### Search over thickness of a film with (100) faces for a target density of states near the Fermi level in AlCu (C2/m)

This entry records the search for the thickness of a film with (100) faces at which the density of states near the Fermi level of AlCu (C2/m) reaches 0.263 states/eV per atom, within 0.008 states/eV per atom. Each run is a PBE calculation performed in VASP 6.6.1. Calculations are available only at the following settings: 4, 8.9, 13.9 and 18.9 Å.

Starting at 13.9 Å, the value obtained is 0.278 states/eV per atom.

Being too high, this value calls for a second run, since the direction cannot be inferred from one point. At 8.9 Å the result is 0.359 states/eV per atom.

The direction of the last step was wrong. A run on the opposite side, at 18.9 Å, gives 0.258 states/eV per atom.

The search concludes after three runs: at 18.9 Å the 0.263 states/eV per atom target is met, with 0.258 states/eV per atom.

Each of the preceding runs appears below, listed in the order of calculation.

```
thickness (Å)	DOS within 0.2 eV of the Fermi level (states/eV per atom)
13.9	0.278
8.9	0.359
18.9	0.258
```